### Search for the pressure at which Ag6AsPS6 (R3) reaches a set volume per atom

At which pressure does the volume per atom of Ag6AsPS6 (R3) come to 19.69 Å³, within 0.04 Å³? I settle this with PBEsol calculations in GPAW. My calculations are restricted to the settings 0, 0.5, 1 and 1.5 GPa, so I cannot evaluate any value in between.

My first calculation is at 0 GPa, with a result of 20.33 Å³. The result so far is too high. Since pressure lowers the volume per atom, I move to 0.5 GPa, which gives 20.00 Å³. The linear estimate from the last two runs is about 0.97 GPa. The closest setting is 1 GPa. It gives 19.71 Å³. With this the target is met, and I close the search after three runs.